**Which strain along [100] under uniaxial stress gives YBiTeO2 (I4mm) the right minimum direct gap**

At which strain along [100] under uniaxial stress does YBiTeO2 (I4mm) reach a minimum direct gap of 1.121 eV, within 0.010 eV? We answer that by running LDA calculations in FLEUR MaX-R8.1. The atomic positions and cells were relaxed with PBE+D3(BJ) first. Keep in mind that the choices are 0, +0.8, +1.6 and +2.4 %. We can't do a run at any other setting.

Our first run is at 0 %, and it comes out at 1.417 eV. Here the first run already used the outermost setting and landed too high. With only one side left to try, we take +1.6 %, and the result is 1.222 eV.

A linear estimate based on the last two runs says about +2.43 %. The nearest setting we have is +2.4 %, giving 1.121 eV. This result meets the target within the tolerance, and with three runs made, we're finished.